### Setting the share of P replaced by As to get the target Young's modulus for Al2B3P5 (Cm)

To see where the Young's modulus of Al2B3P5 (Cm) comes to 177.00 GPa within 0.80 GPa, I varied the share of P replaced by As and calculated each case with PET-MAD-S 1.6+D3(BJ) in UPET. Any run I do has to be at one of 40, 60, 80 and 100 %, as no other settings are possible.

Starting at 80 %, I got a value of 179.17 GPa. Since the value was too high and one run says nothing about the direction, I checked 100 % too and found 176.62 GPa. Close enough to the target, so I stopped here. Exactly 177.00 GPa should be reached near 97.0 %, interpolating between the results.